Runs at different values of the biaxial strain in the (001) plane were performed with PBEsol in FLEUR MaX-R8.1 in order to bring the Fermi velocity of HfN (rock salt) to 10.918 ×10⁵ m/s, within 0.008 ×10⁵ m/s. The geometries were not relaxed in these calculations but had been optimized earlier with PBE. The set of settings for which runs are possible is limited to -2.4, -1.6, -0.8 and 0 %.

The first calculation, at 0 %, gives 10.810 ×10⁵ m/s. A value that was too low was obtained at the extreme setting used first, so that only one side of the range was left to be searched. The calculation with −1.6 % gave 10.917 ×10⁵ m/s. Since the deviation from 10.918 ×10⁵ m/s is within the tolerance, this setting was accepted and the search was terminated after two runs.